## Matching a wanted volume per atom among crystals of two elements

Which of 12 crystals of two elements has a volume per atom of 19.245 Å³, to within 0.500 Å³? We calculate the volume per atom with LDA in Quantum ESPRESSO, one candidate at a time.

The table below lists the mean atomic mass of each candidate, which is already known.

```
candidate,mean atomic mass (u)
SiO2 (I-42d),20.0
ZnAu (NiAs type),131.2
Zr3O (R32),72.4
AlNi (CsCl type),42.8
GeF2 (P2_12_12_1),36.9
MoSe2 (P6_3/mmc),84.6
TiCo (CsCl type),53.4
HfN (zinc blende),96.2
MgBr2 (CdI2 type),61.4
ZrAl3 (Cu3Au type),43.0
Al3Pt2 (P-3m1),94.2
GePb (R-3m),139.9
```

Among crystals of two elements, a higher mean atomic mass has mostly gone together with a larger volume per atom in earlier results, and this guides our choice.

We begin with GeF2, for which the calculation gives 14.067 Å³. Since we are below the target, we choose a crystal with a higher mean atomic mass. MoSe2, at 84.6 u, gives 19.340 Å³. This crystal meets the requirement, which completes the search.